Biaxial strain in its plane needed for the target ionisation energy of Sb4Te3Se3 (single layer)

This report tracks a search for the biaxial strain in its plane that brings the ionisation energy of Sb4Te3Se3 (single layer) to 5.30 eV within 0.03 eV, using rSCAN in VASP 6.6.1. All calculations use structures relaxed with PBE. The available settings are limited to -3, -1.5, 0, +1.5 and +3 %.

The first result, at -3 %, is 4.94 eV. Result of the first run: too low, at the end of the range of settings. The search therefore continues on the one remaining side, with 0 %, which gives 5.31 eV.

This is within tolerance of the target, so the search ends. An interpolation between the runs gives about -0.08 % for exactly 5.30 eV.